The search covers 14 crystals of two elements for a band gap of 3.89 eV ± 0.40 eV. Each candidate is calculated separately with DD-r2SCANH in VASP 6.6.1. Structural relaxation was done separately, with r2SCAN+rVV10, before these runs. The table gives the known mean atomic mass of every candidate.

```json
[
  {"candidate": "BN", "structure": "zinc blende", "mean atomic mass (u)": 12},
  {"candidate": "GaN", "structure": "P-6m2", "mean atomic mass (u)": 42},
  {"candidate": "BN", "structure": "R3m", "mean atomic mass (u)": 12},
  {"candidate": "CO2", "structure": "rutile", "mean atomic mass (u)": 15},
  {"candidate": "WS2", "structure": "R3m", "mean atomic mass (u)": 83},
  {"candidate": "MgC2", "structure": "rutile", "mean atomic mass (u)": 16},
  {"candidate": "BN", "structure": "NiAs type", "mean atomic mass (u)": 12},
  {"candidate": "BeC2", "structure": "rutile", "mean atomic mass (u)": 11},
  {"candidate": "SnO", "structure": "Pmn2_1", "mean atomic mass (u)": 67},
  {"candidate": "BN", "structure": "P-6m2", "mean atomic mass (u)": 12},
  {"candidate": "CO2", "structure": "Pbcn", "mean atomic mass (u)": 15},
  {"candidate": "Se2C", "structure": "Pa-3", "mean atomic mass (u)": 57},
  {"candidate": "WTe2", "structure": "R3m", "mean atomic mass (u)": 146},
  {"candidate": "MoTe2", "structure": "P6_3/mmc", "mean atomic mass (u)": 117}
]
```

For crystals of two elements, earlier results link a higher mean atomic mass to a smaller band gap in most cases. This trend guides which candidate comes next. Candidate one, SnO, yields 2.51 eV. The result is below target. Next is Se2C, with a lower mean atomic mass of 57 u, giving 4.15 eV. This is close enough to 3.89 eV. The crystal sought has been found after two runs.